### W2Te3Se (P-3m1): setting the lattice parameter a by adjusting the pressure

To find the pressure at which W2Te3Se (P-3m1) has a lattice parameter a of 3.428 Å (within 0.003 Å), I did a series of PBE+D3(BJ) runs with VASP 6.6.1. The set-up only allows runs at 0, 1, 2 and 4 GPa, so I can't check any intermediate values.

A first calculation at 0 GPa came out at 3.443 Å. So far the value had come out too high. As pressure usually shortens the lattice parameters, the sensible next step was 1 GPa, and that run gave 3.428 Å. That falls within the tolerance, so no further runs were needed.